## Target effective electron mass in crystals of four elements

The target is an effective electron mass of 0.503 mₑ, within 0.020 mₑ. The candidates are 11 crystals of four elements. They are calculated one after the other with PBE in GPAW 26.7.0. The table lists the minimum direct gap of each candidate from earlier calculations.

```
candidate            minimum direct gap (eV)
ZrHf2SiO8 (I-4m2)                      4.186
KNaGeF6 (F-43m)                        5.678
SrTiCu2Se4 (Ama2)                      1.014
MgPb2SeS2 (Imm2)                       1.114
Ba2Ti2SO5 (Pmm2)                       1.784
Al4SiGeS10 (Pmn2_1)                    2.057
Ga2In2SeS3 (Pm)                        1.655
Zn4Te2SeS (Cm)                         0.932
K2TaNbO6 (R3m)                         2.306
ZnCd3Se2S2 (Pm)                        0.619
NaAgGeS3 (P2_1)                        1.298
```

For crystals of four elements, minimum direct gap and effective electron mass mostly rise together in earlier results. A larger minimum direct gap thus points to a larger effective electron mass. This rule is limited to crystals of four elements. The first candidate is SrTiCu2Se4. Its effective electron mass comes out at 1.164 mₑ. Above target. We move to a smaller minimum direct gap and calculate ZnCd3Se2S2, at 0.619 eV. This gives 0.089 mₑ. Drawing a straight line through the last two points gives a minimum direct gap near 0.771 eV. Zn4Te2SeS, at 0.932 eV, is the nearest remaining choice. It yields 0.098 mₑ. The search ends without a match. The results so far and the search rule place the wanted minimum direct gap between 0.932 eV and 1.014 eV. None of the untried candidates falls in that range. The closest result was 0.098 mₑ, for Zn4Te2SeS.